## Searching crystals of space group Cmmm for a chosen mean nearest-neighbour distance

Target: a mean nearest-neighbour distance of 2.6238 Å, within 0.0300 Å. The candidates are 17 crystals of space group Cmmm. We run LDA calculations in VASP, one crystal after another.

Known values of mean atomic mass for the candidates:

| candidate | mean atomic mass (u) |
|---|---|
| Ti2SnPb3O9 | 65 |
| Sc3AlN4 | 27 |
| NbIr2RuO8 | 59 |
| MnFeNiPt | 91 |
| TaNb | 137 |
| SnTeO4 | 52 |
| Sb4TeSO4 | 71 |
| CuRuMo2 | 89 |
| Nb8C5N | 58 |
| CoNi2Si6 | 38 |
| HfNb2Pb3O9 | 75 |
| Nb2O5 | 38 |
| Sc3GaN4 | 33 |
| NbRuW2O8 | 57 |
| Sc3InN4 | 38 |
| Mg7ZnO8 | 23 |
| ZrV2W3 | 124 |

Earlier results for crystals of space group Cmmm show a trend. Those with a higher mean atomic mass mostly have a larger mean nearest-neighbour distance. We use this to guide the choice. The first candidate is Sc3AlN4. Its mean nearest-neighbour distance comes out as 2.1506 Å. The result is below the target. The next candidate should have a higher mean atomic mass. We take CuRuMo2, whose mean atomic mass is 89 u, and get 2.6427 Å. This crystal meets the target of 2.6238 Å within the tolerance. We stop here, after two runs.